For Sr2SnO4 (I4/mmm), the biaxial strain in the (110) plane is sought at which its minimum direct gap comes to 3.829 eV, within 0.020 eV, by means of r2SCAN calculations performed with GPAW 26.7.0. Calculations are available only at -1.6, -0.8, 0, +0.8 and +1.6 %, so the answer can be given only in terms of these settings.

The first run, at 0 %, gives 3.933 eV. The value lies above the target, but one run alone cannot show which way to go, and a second run at +0.8 % therefore follows. It gives 3.827 eV. The result is thus within the tolerance, which concludes the search after two runs. If one interpolates between the runs, exactly 3.829 eV is expected at about +0.785 %.